Selecting from sheets that contain lead by ionisation energy

Among 9 sheets that contain lead, which one has an ionisation energy of 5.0 eV, within 0.1 eV? To answer this, we calculate the ionisation energy with rev-vdW-DF2 in VASP 6.6.1, one candidate after another. The table below gives the band gap of each candidate, taken from earlier calculations.

```
candidate	form	band gap (eV)
PbSb2Te4	2 layers	0.4
PbIF	single layer	2.3
NiPbI4	2 layers	0.5
PbBi2Se4	2 layers	0.5
Pb2TeSe	single layer	0.9
Pb3SO6	2 layers	2.9
PbC2O4	2 layers	2.9
ZrPbBr6	single layer	2.7
PbBi2Te4	parallel, Te over a deeper Te	0.6
```

The choice is guided by a trend. For sheets that contain lead, those with a larger band gap mostly show a higher ionisation energy. The first candidate is PbBi2Te4. Its ionisation energy comes out as 5.2 eV. The result lies above the target. We therefore turn to a crystal with a smaller band gap: PbSb2Te4, at 0.4 eV. Its value is 5.0 eV. This crystal meets the requirement, and the search ends.